Band gap among crystals of space group P-6m2

The aim is to identify, among 8 crystals of space group P-6m2, a crystal with a band gap within 0.020 eV of 0.469 eV. The band gap is obtained with PBEsol+SOC in VASP for a single candidate at a time. The volume per atom of each candidate, known from earlier calculations, is listed in the table below.

| candidate | volume per atom (Å³) |
|---|---|
| Mo2AsN | 12.618 |
| HfNbC2 | 12.094 |
| SiC | 10.914 |
| NbWC2 | 10.844 |
| Mg4As2Te | 29.412 |
| Mo2AsP | 14.943 |
| Mg4As2S | 25.971 |
| Mg4As2Se | 27.086 |

Among crystals of space group P-6m2, a larger volume per atom has generally gone together with a larger band gap in earlier results, and the search makes use of this.

The first candidate is Mo2AsP, for which the band gap comes out as 0.000 eV.

This is too low, so a crystal with a larger volume per atom is taken next: Mg4As2Te, whose volume per atom is 29.412 Å³. It gives 0.677 eV.

A straight line through the preceding two results points to a volume per atom of about 24.967 Å³. The candidate nearest this value is Mg4As2S (25.971 Å³), for which 0.465 eV is obtained.

This crystal therefore meets the requirement, and the search ends.